### The lattice parameter c of Ca2ZnN2 (I4/mmm) as a function of pressure

My aim in this section is to find the pressure at which Ca2ZnN2 (I4/mmm) attains a lattice parameter c of 12.3249 Å, to within 0.0200 Å. The calculations were done with PBEsol, using Quantum ESPRESSO 7.5. Calculations are available only at the following settings: 0, 4, 8 and 16 GPa.

A first calculation at 0 GPa yields 12.4387 Å. It is known that pressure usually shortens the lattice parameters. With the current value too high, this points me towards 4 GPa, where the result is 12.3188 Å. With this result inside the tolerance, no further runs are needed. The search took two runs.